The refractive index of 12 crystals of space group Imm2 is calculated one by one with LDA (VASP) until one reaches 3.000 within 0.040.

From earlier calculations, band gap is already available for each candidate:

```
candidate  band gap (eV)
YScInN3              1.1
Al3As2P              1.3
SrCaZr2O6            3.7
SrCaHf2O6            4.1
SrCaSn2O6            2.3
Al4GaP5              1.4
MgZn2S3              2.5
YScGaN3              0.8
MgZn2Se3             1.6
MgZn2O3              1.5
P3N5                 2.6
MgZn2Te3             1.6
```

Previous results for crystals of space group Imm2: larger band gap, mostly lower refractive index. Used to order the candidates. Run 1, P3N5: refractive index 2.308. This is too low, so the next candidate has a smaller band gap: YScInN3, with 1.1 eV. It gives 3.074. From the last two results, linearly, target at band gap ≈ 1.2 eV. Al3As2P comes closest with 1.3 eV and gives 3.016. This is the crystal sought. Search closed.